The task is to find, among 9 crystals that contain selenium, a crystal whose minimum direct gap is 0.14 eV within 0.02 eV. Calculations with r2SCAN+D3(BJ)-ATM in the unnamed plane-wave code treat one candidate after another. The structures used here had first been relaxed with PBE+D3(BJ). The mean atomic mass of each candidate is already known and listed below.

```
candidate  structure  mean atomic mass (u)
GaInSe2           Pm                 85.62
HfPt2Se6        C2/m                115.83
BiSbTe2Se       C2/m                132.98
HfSnSe4        P-3m1                102.18
Hf3Se5S           Cm                106.93
GaInSeS         P3m1                 73.89
Sn3Se2S4         P-1                 71.37
W3MoSeS7        P3m1                 79.24
In2SeS            Cm                 85.17
```

Previous work on crystals that contain selenium shows that their mean atomic masses and minimum direct gaps mostly move in opposite directions, which guides the selection.

First comes W3MoSeS7, whose minimum direct gap is 1.13 eV. This is too high, so a crystal with a higher mean atomic mass is next: BiSbTe2Se, with 132.98 u. It gives 0.15 eV. That settles the search: this crystal is the one wanted.